At what biaxial strain in the (001) plane does the volume per atom of Sc3In2N5 (I4/mmm) come to 12.024 Å³, to within 0.020 Å³? I looked for it with revTPSS, run in VASP. I can only run it at -3, -2, -1 and 0 %.

At -1 %, the first result is 11.868 Å³.

The current value is too low. The relevant fact here is that stretching a crystal usually gives it more volume. Following it, the next setting is 0 %. That run gives 12.025 Å³.

This is close enough to 12.024 Å³. The search ends after two runs.

For exactly 12.024 Å³, interpolation between the runs gives about -0.01 %.